**Search over strain along [001] under uniaxial stress for a specified uniaxial stress of RbNbO3 (Amm2)**

We require the strain along [001] under uniaxial stress that brings the uniaxial stress of RbNbO3 (Amm2) to 1.4 GPa (tolerance 0.4 GPa). Runs were made with VASP at the PBEsol level. The settings that can be calculated are -2.4, -1.2, +1.2 and +2.4 %. Values in between cannot be run.

The first run, at +2.4 %, gives 3.0 GPa. The value so far is too high. Since more stretching needs more tensile stress, the next setting is -1.2 %, on the side this indicates. It gives -1.9 GPa. On a linear estimate the target lies at roughly +1.2 %, so the next run was at +1.2 %. It gives 1.6 GPa. This is within tolerance of the target, so the search ends after three runs.

For reference, all runs are tabulated below in chronological order.

| strain (%) | uniaxial stress (GPa) |
|---|---|
| 2.4 | 3.0 |
| -1.2 | -1.9 |
| 1.2 | 1.6 |